Target: a band gap of 2.60 eV ± 0.01 eV for BaTiO3 (R3m). Runs with TPSS in Quantum ESPRESSO vary the biaxial strain in the (0001) plane until the target is met. Structure relaxation precedes these calculations and uses r2SCAN. Runs are possible only at 0, +0.5, +1 and +1.5 %.

At 0 %, the first result is 2.53 eV.

The opening run takes an extreme setting. Its value comes out too low, so only the settings on one side stay in play. Next is +1 %, which gives 2.60 eV. That is within the tolerance. The search ends after two runs.